**Finding the right pressure for a target maximum zone-centre phonon frequency without LO shift of Si (Ia-3)**

For Si (Ia-3), which pressure brings the maximum zone-centre phonon frequency without LO shift to 493.61 cm⁻¹, give or take 2.00 cm⁻¹? We find out by running r2SCAN in VASP. Calculations can be done at 0, 1.5, 3 and 4.5 GPa and at no other settings.

A first run at 1.5 GPa comes out at 473.48 cm⁻¹. This lies below the target. To see which way the value moves, we run at 0 GPa as well and get 462.39 cm⁻¹. Drawing a straight line through the last two results, we expect the target at about 4.2 GPa. At 4.5 GPa, the nearest setting we can use, the result is 494.06 cm⁻¹. That is within the tolerance, so the search ends here after three runs.